**Selecting from crystals that contain antimony by mean nearest-neighbour distance**

This search covers 13 crystals that contain antimony and targets a mean nearest-neighbour distance of 2.5121 Å within 0.0300 Å. The mean nearest-neighbour distance is calculated for each candidate in turn, with MACE-MPA-0 in MACE. The table below gives the known mean atomic mass of every candidate.

| candidate | mean atomic mass (u) |
|---|---|
| Co6PbSb (P4/mmm) | 85.3 |
| Ba2CuSb2O6 (I4/mmm) | 61.6 |
| GaB2Sb3 (P3m1) | 76.1 |
| Na2Ti2Sb2O (I4/mmm) | 57.3 |
| In2Ag4SnSb (Pmm2) | 112.7 |
| CrSbN (P4/nmm) | 62.6 |
| Li9SbAs2 (Immm) | 27.8 |
| Ba2SbAsO6 (P4/mmm) | 56.7 |
| GeSnBi2Sb2Se8 (P2) | 106.0 |
| NaSb2 (C2/m) | 88.8 |
| CaZn2SbAs (P3m1) | 73.5 |
| Na2BiSbSe4 (Imma) | 86.6 |
| Al2Ni3Sb2 (Cm) | 67.7 |

We are guided by a trend from earlier results for crystals that contain antimony: a higher mean atomic mass mostly comes with a larger mean nearest-neighbour distance.

The first result, for GeSnBi2Sb2Se8, is 2.7378 Å. The value is above the target. The next candidate should have a lower mean atomic mass. Na2BiSbSe4 has 86.6 u, and it gives 2.9615 Å. The result for Na2BiSbSe4 moved away from the target, against the rule of thumb, so the mean atomic mass is not all that counts. We continue the search. To bring the value down, the search moves to a lower mean atomic mass and takes Ba2SbAsO6 (56.7 u), which gives 2.2122 Å. A linear estimate from the last two points suggests a mean atomic mass near 68.7 u. Of those left, Al2Ni3Sb2, at 67.7 u, comes closest and yields 2.4986 Å. That matches the target of 2.5121 Å, so this is the crystal sought.